In this exercise, the volume per atom of 8 crystals of space group Pmmm is calculated candidate by candidate with MACE-MPA-0 in MACE, until one is found at 15.219 Å³ within 0.200 Å³. The table below gives the mean atomic mass of every candidate, which is known beforehand.

```
candidate	mean atomic mass (u)
Ga2Fe3Ag3	79
Hf3TiN4	80
BaMgZrHfO6	53
NiCu2Pd3Sn2	93
TiSn3O8	44
Ta2CuAu	156
ZrHfSiSnO8	45
BaSrHfTiO6	55
```

Earlier results for crystals of space group Pmmm show that those with a higher mean atomic mass mostly have a larger volume per atom as well. This guides the choice of the next candidate. The first candidate is BaMgZrHfO6. Its volume per atom comes out as 14.360 Å³. Too low a value calls for a higher mean atomic mass. The next candidate is Ga2Fe3Ag3, at 79 u, and it yields 15.049 Å³. The value is within the tolerance of the target, and this crystal is the one sought.